The question was at which pressure the lattice parameter c of PdPt3Si2Ge2 (Pm) reached 6.151 Å, within 0.006 Å. I answered it with calculations using PET-OMat-S in UPET 0.3.1. The calculations could only be run at 0, 2, 4 and 8 GPa.

My first run was at 4 GPa. It gave 6.087 Å. With the result too low, I used the fact that pressure usually shortens the lattice parameters to pick the side of the next step. 2 GPa gave 6.117 Å. The last two runs, joined by a straight line, pointed to about -0.3 GPa. The closest setting I could use was 0 GPa, and it gave 6.151 Å. With that run inside the tolerance, the search was complete after three runs.